### Biaxial strain in the (0001) plane needed for a given c-axis lattice thermal conductivity at 300 K of SiC (wurtzite)

Which biaxial strain in the (0001) plane gives SiC (wurtzite) a c-axis lattice thermal conductivity at 300 K of 388.9 W/(m K), within 6.0 W/(m K)? Runs with PET-OMat-S in UPET are used to find it. Runs are available only at -0.8, 0, +0.8 and +1.6 %.

Run one is at 0 % and gives 351.5 W/(m K).

The result is too low. To learn the direction, a second run is made at -0.8 %. It gives 390.5 W/(m K).

The search finished after two runs. The last result is within the tolerance.

By interpolation, the setting for exactly 388.9 W/(m K) is about -0.767 %.